**Finding a crystal with a target formation energy among crystals that contain lanthanum**

Among 10 crystals that contain lanthanum, I look for a formation energy of −1.034 eV/atom within 0.100 eV/atom. Each candidate is calculated in turn with PBEsol in VASP. Earlier calculations give the mean nearest-neighbour distance for each candidate, as summarised below.

```
candidate  structure  mean nearest-neighbour distance (Å)
La4Te2SO3       C222                               2.6173
LaSc2S4I      P4/mmm                               2.5840
LaLuSc2O6         Pm                               2.1176
LaGdPt4        F-43m                               2.8670
La2VCoSe6     P4/mmm                               2.5412
KLaZrBiO6      F-43m                               2.2464
LaAlO3          Imma                               2.0099
La2ScAlO6     P4/mmm                               2.0682
La2CeH9        P-3m1                               2.3316
La2AlBiO6     P4/mmm                               2.1150
```

Earlier results for crystals that contain lanthanum show that those with a larger mean nearest-neighbour distance mostly have a higher formation energy. I use this trend to guide the choice of the next candidate.

1. I start with La2ScAlO6, whose formation energy comes out as −3.427 eV/atom.
2. Since the value is too low, the next candidate should have a larger mean nearest-neighbour distance. I take La4Te2SO3 (2.6173 Å), which yields −2.660 eV/atom.
3. With the result below the target, I move to LaGdPt4, whose mean nearest-neighbour distance of 2.8670 Å is larger. The calculation gives −1.088 eV/atom.

This crystal matches the target of −1.034 eV/atom within the tolerance, so it is the one I was looking for. The search took three runs.